Here is how I searched 9 crystals of space group Cmmm for a formation energy of −2.95 eV/atom, to within 0.05 eV/atom. Each candidate was calculated separately with PW91 in VASP.

Here is the volume per atom for each candidate, taken from earlier calculations:

| candidate | volume per atom (Å³) |
|---|---|
| TaNb3W4 | 17.08 |
| CdAuGe8 | 21.76 |
| InAg2Sn | 21.88 |
| ZrSiO4 | 10.53 |
| MoTe2O9 | 14.95 |
| NbAl6W | 15.59 |
| TaW5 | 16.52 |
| ZrSiS4 | 20.26 |
| ZrSiSe4 | 24.10 |

The choice was guided by earlier results on crystals of space group Cmmm: those with a larger volume per atom mostly also have a higher formation energy.

For TaW5, my first calculation, I got −0.04 eV/atom.

The result exceeded the target, and a candidate with a smaller volume per atom was chosen, ZrSiO4 at 10.53 Å³. This gave −2.92 eV/atom.

So this is the crystal I was looking for, and I stopped after two runs.